## Matching a prescribed mean nearest-neighbour distance within crystals that contain germanium

Among 9 crystals that contain germanium, one with a mean nearest-neighbour distance of 2.7560 Å within 0.0200 Å is sought. Candidates are calculated one after another using rev-vdW-DF2 in VASP 6.6.1.

Already known for all candidates is the mean atomic mass, shown in the table below.

| candidate | structure | mean atomic mass (u) |
|---|---|---|
| HfGeSnC | P3m1 | 95 |
| ScInGe2Te5 | P3m1 | 105 |
| MoGeSe2S2 | Cm | 65 |
| Zr3Ge2Sn3C4 | P3m1 | 69 |
| GePbSeC | R3m | 93 |
| Ge4TeSeS2 | Cm | 70 |
| MgGeO2 | C2/m | 32 |
| CuGeSb2S5 | P3m1 | 60 |
| GeSb2Se4 | R-3m | 90 |

The choice of candidates rests on a trend seen in earlier results for crystals that contain germanium, where a higher mean atomic mass mostly comes with a larger mean nearest-neighbour distance.

For the first candidate, MgGeO2, the calculation gives 2.0426 Å. Since the result is too low, GeSb2Se4 is chosen next for its higher mean atomic mass (90 u). Its calculation yields 2.7926 Å. This is too high, so a crystal with a lower mean atomic mass is taken next: Ge4TeSeS2, whose mean atomic mass is 70 u. It gives 2.5067 Å. The search ended without a match. The results so far and the rule that guided the search place the wanted crystal at a mean atomic mass between 70 u and 90 u, but none of the untried candidates lies in that range. The closest result was that of GeSb2Se4, at 2.7926 Å.